Searching crystals that contain silicon for a target effective electron mass

Calculations with revPBE+D3(BJ) in CP2K, made for one candidate at a time, are to find which of 9 crystals that contain silicon has an effective electron mass of 0.252 mₑ, within 0.009 mₑ.

Earlier calculations give the minimum direct gap of each candidate, as listed below.

| candidate | structure | minimum direct gap (eV) |
|---|---|---|
| Si2PbN4 | Cc | 1.2 |
| SiO2 | rutile | 5.4 |
| ZnSiN2 | P3m1 | 0.9 |
| Si2GeSnO8 | Pmmm | 2.1 |
| Si2N2O | Cmc2_1 | 5.5 |
| MgSiO3 | C2/m | 4.9 |
| SnSiO4 | P2 | 2.7 |
| SiGeSn2O8 | P2/m | 1.1 |
| Si2SnO6 | C2 | 3.6 |

Since earlier results for crystals that contain silicon mostly pair a larger minimum direct gap with a larger effective electron mass, the candidates are chosen accordingly.

First, Si2N2O is calculated. Its effective electron mass comes out as 0.472 mₑ. To bring the value down, a crystal with a smaller minimum direct gap is needed. SnSiO4, with 2.7 eV, gives 0.487 mₑ. Against the rule of thumb, SnSiO4 moved the value away from the target. The minimum direct gap alone does not decide the result, and the search continues. To bring the value down, a crystal with a smaller minimum direct gap is needed. ZnSiN2, with 0.9 eV, gives 0.251 mₑ. This crystal is therefore the one sought, and the search ends.